The aim is to find, among 14 crystals that contain gallium, a crystal whose shear modulus is 21.9 GPa to within 3.0 GPa. Candidates were calculated one after another using PET-OMat-S in UPET 0.3.1.

The table below gives, for each candidate, the formation energy obtained in earlier calculations.

| candidate | formation energy (eV/atom) |
|---|---|
| Ga2InBSb4 (Pmm2) | 0.129 |
| MgMn6AlGa2As3 (P-6m2) | -0.190 |
| Li2La2GaSi2 (Cmc2_1) | -0.578 |
| Mn3Ga2Co6Sb (P-3m1) | -0.202 |
| Sc2GaN3 (P-3m1) | -1.303 |
| AlGaBi2 (I-42d) | 0.077 |
| Sc2Ga8Cu (P4/mmm) | -0.371 |
| AlGa3In2P6 (Cm) | -0.377 |
| Sc3GaN4 (Pmmm) | -1.451 |
| Ga3In2As4P (I-4m2) | -0.280 |
| Al2Ga2AsP3 (Amm2) | -0.487 |
| Ga4In4Sb5As3 (Pmm2) | -0.152 |
| ScZr5GaTe2 (Amm2) | -0.621 |
| Ta2GaC (R3m) | -0.539 |

Earlier results for crystals that contain gallium show that those with a higher formation energy mostly have a lower shear modulus. This tendency guides the choice of the next candidate. A first calculation on ScZr5GaTe2 yields 48.5 GPa. To lower the result, a candidate with a higher formation energy is needed. Ga3In2As4P, at -0.280 eV/atom, gives 32.3 GPa. Linear estimate from the last two points: target at a formation energy of about -0.061 eV/atom. Closest remaining candidate: Ga4In4Sb5As3, at -0.152 eV/atom. Result: 24.0 GPa. This is the crystal that was looked for, and the search concludes after three runs.